**A wanted formation energy among crystals of three elements**

Which of these 11 crystals of three elements has a formation energy of -1.25 eV/atom, within 0.10 eV/atom? I calculate the formation energy one candidate at a time, with MACE-MPA-0 in MACE 0.3.16. Each candidate's mean nearest-neighbour distance, taken from earlier calculations, is shown below.

```
candidate	structure	mean nearest-neighbour distance (Å)
AlInIr6	P4/mmm	2.72
AlInPt6	P4/mmm	2.77
MnNi4Cu3	I4/mmm	2.54
TaNb7N8	Fmm2	2.22
TiSnO4	P6_3mc	1.84
Na6MgO4	P6_3mc	2.20
CdSnS3	R-3	2.58
Mg3B2O6	Pnnm	1.58
Cr2CdSe4	spinel	2.58
CoNi2Pt	C2/m	2.53
LuGaO3	R3m	2.10
```

I rely on a trend seen in earlier results for crystals of three elements: a larger mean nearest-neighbour distance usually means a higher formation energy. Starting with MnNi4Cu3: -0.02 eV/atom. Too high. Moving to a smaller mean nearest-neighbour distance, the next choice is LuGaO3 (2.10 Å), which yields -2.53 eV/atom. Linear estimate: the target lies near a mean nearest-neighbour distance of 2.32 Å. The closest remaining candidate is TaNb7N8 (2.22 Å), which gives -1.09 eV/atom. A straight line through the last two results puts the target at a mean nearest-neighbour distance of about 2.21 Å. Of those left, Na6MgO4 comes nearest, at 2.20 Å. It gives -1.57 eV/atom. I found no match. From the results so far and the rule behind the search, the crystal I want should have a mean nearest-neighbour distance between 2.20 Å and 2.22 Å, but none of the untried candidates falls in that range. The closest was TaNb7N8, at -1.09 eV/atom.